**Matching a target volume per atom within a set of crystals of space group Amm2**

The task is to pick, from 12 crystals of space group Amm2, a crystal whose volume per atom is 15.211 Å³, within 0.600 Å³. The volume per atom is computed with r2SCAN in VASP 6.6.1, one candidate after another.

Each candidate's mean atomic mass is known beforehand and shown below.

```
candidate     mean atomic mass (u)
Pb4Bi2PN                       161
TiTaNbRu3                      104
Nb2Al3CuRu4                     73
GaIn5N6                         61
Si3SnC4                         31
Ba3SrSn2O8                      62
Cu3SbS4                         55
VMoSi3Ge                        51
Ag2HgSnSe2S2                    95
Ti2NiPd3Ge3                     77
AlGa3Sb4                        90
Zr2HfGeO8                       47
```

Among crystals of space group Amm2, the earlier results show a trend: a higher mean atomic mass mostly comes with a larger volume per atom. This tells us where to look.

1. First up is Zr2HfGeO8, and its volume per atom is 10.971 Å³.
2. That falls short, so the next candidate is Ti2NiPd3Ge3, with a higher mean atomic mass of 77 u. Its result is 15.139 Å³.

With this result the crystal counts as a match for 15.211 Å³, and no further candidates need to be checked.